This workflow looks for the share of Se replaced by S that brings the refractive index of SnSe2 (I-42d) to 2.308, with a tolerance of 0.010. The calculations use r2SCAN in the unnamed plane-wave code. Calculations are possible at 0, 25, 50, 75 and 100 %. Settings in between these values are not covered.

A first run is made at 100 %. It gives 2.242.

The first run used the setting at one end of the available range, and its result was too low. Only settings on one side of it remain, so the next run uses 75 %, which gives 2.305.

The search is complete after two runs, because this value is within the tolerance.